Calculations at the PBEsol level in the unnamed plane-wave code were used to locate the pressure at which LaMnO3 (C2/c) attains a density of 7.07 g/cm³, to within 0.01 g/cm³. Runs can be carried out only at 0, 0.3, 0.7, 1.5, 3, 5 and 7.5 GPa, with no intermediate settings.

A first calculation at 0 GPa gives a value of 6.97 g/cm³.

So far the value is too low. It is known that pressure raises the density, and the search therefore continues with 0.7 GPa, for which we obtain 7.00 g/cm³.

According to a linear estimate from the last two runs, the target is reached at about 2.33 GPa. At 3 GPa, the closest available setting, we find 7.10 g/cm³.

With the target bracketed by the runs at 0.7 GPa and 3 GPa, the intermediate setting 1.5 GPa was tried next and yields 7.03 g/cm³.

The target of 7.07 g/cm³ lies between the results for the neighbouring settings 1.5 GPa and 3 GPa, but neither result is within the tolerance. The closer of the two is 3 GPa, with 7.10 g/cm³, and a straight line between the two results reaches the target at about 2.36 GPa.